I was looking for one among 12 films with (010) faces with a work function of 5.233 eV, to within 0.090 eV. Each candidate was calculated in turn in SIESTA 5.4.2 using PBEsol. The table below lists the mean nearest-neighbour distance of each candidate, taken from earlier calculations.

```json
[
  {"candidate": "InPb(010)", "crystal structure": "C2/m", "film": "10.3 Å", "mean nearest-neighbour distance (Å)": 3.26},
  {"candidate": "In2Sn(010)", "crystal structure": "C2/m", "film": "8.4 Å", "mean nearest-neighbour distance (Å)": 3.15},
  {"candidate": "TiSi(010)", "crystal structure": "Pnma", "film": "5.5 Å", "mean nearest-neighbour distance (Å)": 2.44},
  {"candidate": "Nb3CN2(010)", "crystal structure": "Amm2", "film": "13.7 Å", "mean nearest-neighbour distance (Å)": 2.07},
  {"candidate": "MgZn3O4(010)", "crystal structure": "Amm2", "film": "3.9 Å", "mean nearest-neighbour distance (Å)": 1.92},
  {"candidate": "Ca2Cu(010)", "crystal structure": "Pnma", "film": "6.2 Å", "mean nearest-neighbour distance (Å)": 2.77},
  {"candidate": "LiBi2(010)", "crystal structure": "Cmcm", "film": "22.9 Å", "mean nearest-neighbour distance (Å)": 3.17},
  {"candidate": "VGeO4(010)", "crystal structure": "Cmmm", "film": "6.4 Å", "mean nearest-neighbour distance (Å)": 1.83},
  {"candidate": "SrZn2Si2(010)", "crystal structure": "Imm2", "film": "4.4 Å", "mean nearest-neighbour distance (Å)": 2.60},
  {"candidate": "Sr2CuO3(010)", "crystal structure": "Immm", "film": "4.0 Å", "mean nearest-neighbour distance (Å)": 2.07},
  {"candidate": "NiSi2P3(010)", "crystal structure": "Imm2", "film": "11.1 Å", "mean nearest-neighbour distance (Å)": 2.25},
  {"candidate": "PtSi(010)", "crystal structure": "Pnma", "film": "9.1 Å", "mean nearest-neighbour distance (Å)": 2.39}
]
```

For films with (010) faces, a larger mean nearest-neighbour distance had mostly gone with a smaller work function in earlier results. I chose candidates with that in mind. I started with Sr2CuO3(010), which gave 3.113 eV. The result was below the target, so the next candidate needed a smaller mean nearest-neighbour distance. I chose VGeO4(010) (1.83 Å), which gave 5.212 eV. Since that was close enough to 5.233 eV, this crystal was the one sought.